# Which biaxial strain in the (0001) plane gives LiNbO2 (P6_3/mmc) the wanted minimum direct gap

At which biaxial strain in the (0001) plane does LiNbO2 (P6_3/mmc) have a minimum direct gap of 1.58 eV, within 0.01 eV? The calculations below, done with LDA in ABINIT, answer this. The crystal structures had been relaxed with PBEsol before these calculations. We can only run the calculations at 0, +1, +2 and +3 %.

Run one, at 0 %: 1.64 eV. With the first run at the limit of the range giving a value that was too high, every remaining setting lies on one side of it. Next in line was +1 %, which gave 1.58 eV. The result is within the tolerance. The search is finished after two runs.